**Tuning the biaxial strain in the (0001) plane to reach a chosen in-plane stress in Cd2GeSnO6 (R3)**

Here is the question. At which biaxial strain in the (0001) plane does the in-plane stress of Cd2GeSnO6 (R3) reach 4.04 GPa, within 0.40 GPa? We answer it with PET-MAD-S 1.6 calculations in UPET. Nothing between the listed points is computed. The available settings are -1, -0.5, +0.5 and +1 %.

Start with −1 %. The value comes out at −4.03 GPa. The value came out too low. What we know is that more stretching needs more tensile stress. So +0.5 % is the sensible next step. It gives 1.85 GPa.

Draw a straight line through the last two runs. It hits the target at about +1.06 %. The nearest setting we can use is +1 %, and it gives 3.79 GPa. That result falls inside the tolerance. The search ends here, with three runs in total.